**Searching among crystals of space group Pm for a chosen band gap**

The question here is which of 10 crystals of space group Pm has a band gap of 2.1 eV, within 0.2 eV. The band gap is calculated with rSCAN in VASP, one candidate at a time. The geometries used here come from an earlier relaxation with PBEsol.

For each candidate, the mean atomic mass is known in advance, as listed here.

```
candidate,mean atomic mass (u)
ZrGeSn2O8,44.11
MgZn2CdTe4,97.23
ZrTi3O8,30.23
VCo3Ni2SiGe2,57.61
Mg2Sc2AlGaO8,25.94
Si3Ge3N8,29.59
Cd2Sn2SeS3,79.67
MgZn2CdSe4,72.92
Ti3TaSi3Ge,60.18
MgZn2CdS4,49.46
```

Since earlier results for crystals of space group Pm show that a higher mean atomic mass mostly goes with a smaller band gap, this trend serves as a guide in the search.

Starting with Si3Ge3N8, we obtain 3.8 eV.

This is too high, so we turn to a crystal with a higher mean atomic mass: VCo3Ni2SiGe2, with 57.61 u. It gives 0.0 eV.

Following a straight line through the previous two results leads to a mean atomic mass of about 42.13 u, so the next candidate is ZrGeSn2O8, at 44.11 u. It gives 2.0 eV.

It matches the target of 2.1 eV, and the search stops with this crystal.